## NbAl6W (P4/mmm): the pressure for a given lattice parameter c

The question is which pressure brings the lattice parameter c of NbAl6W (P4/mmm) to 8.3244 Å within 0.0100 Å. It is answered by runs with r2SCAN+SOC in the unnamed code. The available settings are limited to 0, 4, 8, 12 and 16 GPa.

The search begins at 0 GPa, which gives 8.3924 Å.

So far the value is too high. It is known that pressure usually shortens the lattice parameters. This points to 8 GPa as the next setting. The result is 8.2560 Å.

A linear estimate from the last two runs puts the target at about 4.0 GPa. The closest setting on offer is 4 GPa. It gives 8.3202 Å.

The result is close enough to the target. No further runs are needed.